# Tuning the net spin moment per atom of Co2RhIr (Cm) by strain along [010] under uniaxial stress

For Co2RhIr (Cm), which strain along [010] under uniaxial stress gives a net spin moment per atom of 0.586 μB, within 0.005 μB? Each run is a PBEsol calculation in VASP. The set of possible settings is fixed. It consists of -2, -1, 0, +1 and +2 %.

The search begins at +2 %, with a result of 0.633 μB.

The first run used a setting at one end of the range. Its result was too high. Only settings on one side remain. The next run uses 0 % and gives 0.584 μB.

The tolerance is met. The search stops here.